### Finding a crystal with a chosen effective electron mass among crystals of space group Cm

The task is to find, among 15 crystals of space group Cm, one with an effective electron mass of 0.339 mₑ (within 0.010 mₑ). Candidates are calculated one by one using PBE+D3(BJ) in SIESTA.

Here is the band gap of each candidate, from earlier calculations.

```
candidate      band gap (eV)
Al2GaIn3Se4S2            1.0
ZnIn2TeSe3               0.6
Ga4Se3S                  0.9
Mg2Zn2Cd2S5O             1.4
Al3InO6                  2.9
GaIn2Se3                 0.4
Ga7SbAs2P4               0.7
Al2Ga2As3P               1.1
Ga3InO6                  1.5
Ga2In4Se5S               0.5
Al5Ga3SbP7               0.5
Zn10TeSe8S               1.1
AlGa2In3N6               0.7
In4Se3S                  0.3
Mg6Te3Se2S               2.0
```

Earlier results for crystals of space group Cm show that those with a larger band gap mostly have a larger effective electron mass. We use this to choose the next candidate.

We start with Mg2Zn2Cd2S5O and get 0.200 mₑ.

The last result sits below the target. Next comes Mg6Te3Se2S, with its larger band gap of 2.0 eV, and it gives 0.205 mₑ.

The result is too low. We move to Al3InO6, whose band gap is larger at 2.9 eV, and get 0.340 mₑ.

This crystal meets the target, and we stop.